**Exercise: screening crystals that contain aluminium for a target band gap**

We are given 11 crystals that contain aluminium. We look for one whose band gap equals 0.56 eV to within 0.07 eV. Each candidate is calculated separately with LDA in GPAW. The geometries used here come from an earlier relaxation with PBE. The mean atomic mass of each candidate is already known. It is listed below.

\begin{tabular}{lr}
\hline
candidate & mean atomic mass (u) \\
\hline
Al2GaBN4 (Cm) & 24 \\
AlGaIn2O6 (Pm) & 42 \\
InAlN2 (R-3m) & 42 \\
AlCuS2 (I-42d) & 39 \\
Al2GaIn3N6 (Cm) & 46 \\
AlGaInP3 (Cc) & 51 \\
Al2GaInSe6 (Cm) & 71 \\
NbAl4Mo (F222) & 49 \\
Al2Cu5Pt (R-3m) & 71 \\
Al3Ni3CuPt (P4mm) & 64 \\
GaAlAs2 (Ima2) & 62 \\
\hline
\end{tabular}

Among crystals that contain aluminium, a higher mean atomic mass mostly goes with a smaller band gap. This is known from earlier results. It helps us choose the next candidate.

Step 1: calculate Al2GaBN4. The result is 2.94 eV.

We are above the target. We therefore move to a higher mean atomic mass. The candidate GaAlAs2 has 62 u and gives 0.58 eV.

This lies within the tolerance. The search therefore stops at this crystal.